We seek, among 9 crystals that contain boron, a crystal whose effective electron mass is 0.296 mₑ, to within 0.020 mₑ. Candidates are calculated one after another with LDA in VASP 6.6.1.

Previous calculations supply the band gap for all candidates. They are listed below.

```json
[
  {"candidate": "YScB2O6 (R-3)", "band gap (eV)": 4.577},
  {"candidate": "B4Sb2AsP (R3m)", "band gap (eV)": 0.455},
  {"candidate": "GaB2PN2 (P3m1)", "band gap (eV)": 0.556},
  {"candidate": "AlGaBN3 (P3m1)", "band gap (eV)": 2.873},
  {"candidate": "BN (wurtzite)", "band gap (eV)": 4.917},
  {"candidate": "ScBN2 (Pna2_1)", "band gap (eV)": 1.742},
  {"candidate": "BAsO4 (I-4)", "band gap (eV)": 4.482},
  {"candidate": "B4PN3 (P-6m2)", "band gap (eV)": 0.349},
  {"candidate": "B2SeC (I-42d)", "band gap (eV)": 0.578}
]
```

Earlier results for crystals that contain boron show that those with a larger band gap mostly have a larger effective electron mass. This trend guides the choice of the next candidate. Starting with GaB2PN2, we obtain 0.403 mₑ. Too high a result points to a crystal with a smaller band gap. The choice is B4PN3, with 0.349 eV. It yields 0.078 mₑ. The value lies below the target. A larger band gap is called for, and B4Sb2AsP, at 0.455 eV, gives 0.318 mₑ. After three runs, the search has not found the wanted crystal. The results and the guiding rule place its band gap between 0.349 eV and 0.455 eV, with 0.296 mₑ as the aim. No untried candidate falls in this interval. The nearest value came from B4Sb2AsP, with 0.318 mₑ.